**Finding the pressure that gives AlCu2Au (Heusler) a chosen lattice parameter a**

We want to find the pressure at which AlCu2Au (Heusler) has a lattice parameter a of 6.0222 Å, give or take 0.0050 Å. To get there we run PBE calculations in SIESTA 5.4.2. The settings we can run are 0, 2.5, 5 and 7.5 GPa, and those are the only ones available to us.

We begin at 7.5 GPa, which gives 5.9971 Å.

The value so far is too low. We know that pressure usually shortens the lattice parameters, so the next setting should be on the side this points to. That is 2.5 GPa, and it gives 6.0538 Å.

A straight line through the two most recent points crosses the target at about 5.3 GPa. Running at the nearest setting, 5 GPa, gives 6.0240 Å.

That is within the tolerance, and the search stops after three runs.